## Ti2O3 (corundum): density against pressure

The task is to find the pressure for which the density of Ti2O3 (corundum) equals 4.79 g/cm³, allowing 0.01 g/cm³. Runs are done with PBEsol in the unnamed code. Calculations are limited to the settings -2, -1, 0, 0.3, 0.7, 1.5, 3, 5, 7.5 and 10 GPa.

At -2 GPa the result is 4.65 g/cm³. 0.7 GPa next, because the value is too low and pressure raises the density. Result: 4.71 g/cm³.

Drawing a straight line through the last two points puts the target near 4.30 GPa. The closest setting on offer is 5 GPa. Result: 4.79 g/cm³. The run at 5 GPa, with 4.79 g/cm³, is close enough to 4.79 g/cm³. Total: three runs.

Each of the runs above appears in the following table, in chronological order.

```
pressure (GPa),density (g/cm³)
-2,4.65
0.7,4.71
5,4.79
```